Candidates from 11 crystals that contain platinum are calculated one by one with PET-MAD-S 1.6 in UPET until one has a maximum zone-centre phonon frequency without LO shift of 209.7 cm⁻¹ within 10.0 cm⁻¹.

The mean nearest-neighbour distance of each candidate, known from earlier calculations, is listed below.

```
candidate         mean nearest-neighbour distance (Å)
PtWGe2 (Heusler)                               2.6934
PtSn3S8 (R-3m)                                 2.4795
Sr2HgPt (R3m)                                  3.0036
HfPt4Ge (P-6m2)                                2.6514
Na2PtSi2 (P-3m1)                               2.5297
AlPt7 (Fm-3m)                                  2.7733
LaPt2Sn (P4/mmm)                               3.0400
TiPtSi (Pnma)                                  2.4671
Pt2SiGe (Pmma)                                 2.4690
Al3CuPt (P3m1)                                 2.4780
Zn2PdPt (Pmmm)                                 2.6468
```

For crystals that contain platinum, earlier results indicate that the maximum zone-centre phonon frequency without LO shift is mostly lower where the mean nearest-neighbour distance is larger. This guides the choice. For the first candidate, PtSn3S8, the maximum zone-centre phonon frequency without LO shift is 328.6 cm⁻¹. Too high. The next candidate has a larger mean nearest-neighbour distance: Zn2PdPt, at 2.6468 Å, gives 205.6 cm⁻¹. This result is within tolerance of the target, so this is the crystal sought.